**Which strain along [110] under uniaxial stress gives the wanted volume per atom for SiO2 (rutile)**

Target: a volume per atom of 7.94 Å³ for SiO2 (rutile), within 0.01 Å³. I vary the strain along [110] under uniaxial stress and calculate with r2SCAN, using the unnamed code. Only -1.2, 0, +1.2 and +2.4 % can be computed, so I stay with those.

At 0 % the result is 7.79 Å³. Current result: too low. Because stretching a crystal usually gives it more volume, the next setting is +2.4 %. It gives 7.94 Å³. That is within the tolerance, so I stop here.